# Screening of crystals of space group R-3 for a specified band gap

This memo sets out a search among 9 crystals of space group R-3 for a band gap of 2.38 eV within 0.09 eV, calculating one candidate at a time with r2SCAN+rVV10 in VASP. The geometries used here are those obtained from an earlier relaxation with rev-vdW-DF2.

The candidates and their known mean atomic masses are listed below.

| candidate | mean atomic mass (u) |
|---|---|
| HfSnO3 | 69.04 |
| MnPTe3 | 93.74 |
| Ag2ReCl6 | 68.29 |
| CrCl3 | 39.59 |
| FePTe3 | 93.92 |
| CrBr3 | 72.93 |
| FeBr3 | 73.89 |
| CrSiTe3 | 92.58 |
| CdPTe3 | 105.24 |

Past results for crystals of space group R-3 suggest that a higher mean atomic mass mostly means a smaller band gap, and this is used to guide the search. The first candidate is CrSiTe3, with a band gap of 0.53 eV. Next comes Ag2ReCl6, chosen for its lower mean atomic mass of 68.29 u because the last result was too low, and it yields 1.34 eV. This is below the target, so a crystal with a lower mean atomic mass was chosen next: CrCl3, whose mean atomic mass is 39.59 u. It gives 2.35 eV. This is the crystal sought, and the search ends after three runs.